Finding the thickness of a film with (111) faces that sets the mean nearest-neighbour distance of YSn3 (Cu3Au type)

For YSn3 (Cu3Au type), the thickness of a film with (111) faces is adjusted until the mean nearest-neighbour distance comes to 3.2732 Å, within 0.0070 Å. The mean nearest-neighbour distance is calculated with r2SCAN in the unnamed plane-wave code. Runs are available only at 5.4, 8.1, 10.7 and 13.4 Å.

Starting at 10.7 Å, the calculation gives 3.1482 Å. This lies below the target. A single run cannot show the trend, so the next run is at 5.4 Å. The result is 3.2723 Å. This is within the tolerance of the target, so the search stops.